For Cd2Ge2AsP3 (C2), the band gap depends on strain along [100] under uniaxial stress. Which value gives 1.308 eV, within 0.008 eV? DD-r2SCANH calculations in the unnamed plane-wave code decide. The structures were relaxed beforehand with HSE06, a different method. Only a limited set of settings is available. It consists of -2, -1, 0, +1 and +2 %.

The first run, at 0 %, gives 1.353 eV. Above target. To learn which way to move, a second run is made at +2 %. It gives 1.286 eV. A straight line through the last two runs reaches the target near +1.3 %. The closest available setting is +1 %. It gives 1.325 eV. No setting meets the tolerance. The target of 1.308 eV lies between the results for +1 % and +2 %, which are neighbours. Neither is close enough. The closest is +1 %, with 1.325 eV. A straight line between the two results reaches the target at about +1.4 %.